For SiGeO4 (I4_1md), runs with PBEsol in the unnamed code were used to locate the strain along [001] under uniaxial stress that gives a volume per atom of 8.60 Å³ ± 0.01 Å³. Results exist for the settings -2, -1, 0, +1 and +2 % only. Intermediate settings were not computed.

At 0 %, the initial calculation yields 8.63 Å³. As stretching a crystal usually gives it more volume, and the value obtained so far was too high, the search continued with −1 %. The result was 8.60 Å³. With this result the target of 8.60 Å³ is met within the tolerance, and the search ends.